Using rSCAN in GPAW, we calculate the net spin moment per atom of 13 crystals that contain cobalt one by one until a value of 1.18 μB, within 0.06 μB, is found. The geometries entering these calculations had been relaxed with PBEsol. The following table lists the density of states near the Fermi level of the candidates, taken from earlier calculations.

```
candidate           DOS within 0.2 eV of the Fermi level (states/eV per atom)
FeCoCu (P3m1)                                                             1.0
Mn2Al3Co (P4/mmm)                                                         0.3
CoPd (CsCl type)                                                          0.8
CoPd (WC type)                                                            0.9
CoNiPtRu (Pmmm)                                                           0.6
Co2NCl (P3m1)                                                             0.7
Co3Se4 (C2/m)                                                             0.5
Co3Mo (Cu3Au type)                                                        0.5
FeCoNiPt (Pmmm)                                                           0.5
FeCoB2 (Pmn2_1)                                                           0.4
Fe2CoPt (Pmmm)                                                            0.9
Co3W (Cu3Au type)                                                         0.3
FeCoPt (P3m1)                                                             0.9
```

Earlier results for crystals that contain cobalt link a higher density of states near the Fermi level to a larger net spin moment per atom in most cases, and the candidates are chosen accordingly.

1. For FeCoB2, the first candidate, the net spin moment per atom comes out as 0.30 μB.
2. Since the result falls short of the target, the next candidate has a higher density of states near the Fermi level. This is Co2NCl (0.7 states/eV per atom), which gives 0.80 μB.
3. Being below the target, the result calls for a higher density of states near the Fermi level. The next candidate, CoPd (WC type) at 0.9 states/eV per atom, gives 1.16 μB.

This crystal meets the target, and no further candidates are examined.